At which biaxial strain in the (0001) plane does the maximum zone-centre phonon frequency without LO shift of MgZnO2 (P3m1) reach 496.5 cm⁻¹? A deviation of 1.0 cm⁻¹ is allowed. The runs use PBE in VASP 6.6.1. The settings at which a calculation may be performed are restricted to 0, +1.2, +2.4 and +3.6 %.

The first result is 516.0 cm⁻¹. It comes from the run at 0 %.

The first value was too high. It came from a setting at the end of the range. Every other setting lies on the same side. We try +1.2 % and get 506.6 cm⁻¹.

A linear estimate from the last two runs points to about +2.5 %. The run at +2.4 % is the nearest possible. Its value is 496.5 cm⁻¹.

This is within the tolerance. The search ends here.

Below is a summary of all runs. They follow the order in which they were carried out.

| strain (%) | max. phonon at Γ, no LO shift (cm⁻¹) |
|---|---|
| 0 | 516.0 |
| 1.2 | 506.6 |
| 2.4 | 496.5 |